Finding the strain along [001] under uniaxial stress that gives YAlGa2N4 (I-4) a chosen transverse strain

I want to find the strain along [001] under uniaxial stress at which YAlGa2N4 (I-4) has a transverse strain of 0.7 %, within 0.1 %. For this I use PBEsol in VASP. For this question I work with the settings -1.6, -0.8, +0.8 and +1.6 % only, because those are the ones at which a run can be done.

At -0.8 % I obtain 0.3 %. The value so far is too low. Since a crystal that is stretched in one direction usually shrinks across it, I move to -1.6 %, which gives 0.7 %. That is within the tolerance, so I stop here.